The film height of CaBiS2F (single layer) depends on the share of Ca replaced by Ba. Runs with PBE in the unnamed plane-wave code are used to find where it comes to 11.389 Å, within 0.020 Å. Runs can only be done at 0, 25, 50, 75 and 100 %. Nothing in between is available.

Starting at 75 %, the calculation returns 11.439 Å.

With the value too high and no trend from one run, the next calculation at 25 % gives 11.316 Å.

A straight line through the two latest runs crosses the target at about 55 %. The run at 50 %, nearest to this, gives 11.351 Å.

Between the neighbouring settings 50 % and 75 % the result passes 11.389 Å, yet neither lands within the tolerance. 50 % is nearer, at 11.351 Å. By straight-line interpolation, the target would be reached at about 61 %.